### Screening crystals of space group R-3m for a target volume per atom

Aim: find which of 13 crystals of space group R-3m has a volume per atom of 10.2 Å³, within 0.8 Å³. The volume per atom is calculated with PET-OMat-S in UPET, one candidate at a time. The table gives the known mean atomic mass of each candidate.

| candidate | mean atomic mass (u) |
|---|---|
| Zr2Nb2WC5 | 61 |
| YbMnO2 | 65 |
| MgSnTe2 | 100 |
| Li2Mg4NiPt | 46 |
| CaNi4S8 | 41 |
| CoPdO2 | 49 |
| Ca2NCl | 32 |
| TiVC2 | 31 |
| LaSm | 145 |
| Zn6GaBi | 84 |
| K3Ag3As2 | 74 |
| Co3GeSnS2 | 62 |
| InFe2Co4Si | 61 |

Among crystals of space group R-3m, a higher mean atomic mass mostly goes with a larger volume per atom, according to earlier results. We use this to choose the next candidate.

Ca2NCl is calculated first. The volume per atom is 19.4 Å³. This is too high. The next choice is TiVC2, whose mean atomic mass is lower, at 31 u. It gives 9.6 Å³. The result is within the tolerance. This crystal is the answer. The search took two runs.